We wanted to find the strain along [0001] under uniaxial stress at which the band gap of GaCuO2 (R-3m) came to 2.26 eV, within 0.01 eV, and answered this with HSEsol calculations in VASP 6.6.1. The structures used here had first been relaxed with a different method, PBEsol. Calculations were limited to the settings 0, +1.2, +2.4 and +3.6 %.

A first run was made at 0 %. It gave 2.40 eV. With the first run at the end of the available range and its result too high, every remaining candidate lay on one side. We took +1.2 % next and obtained 2.33 eV. The linear estimate from the last two runs was about +2.4 %. The closest setting available was +2.4 %, and it gave 2.26 eV. This was within the tolerance of the target, and the search ended after three runs.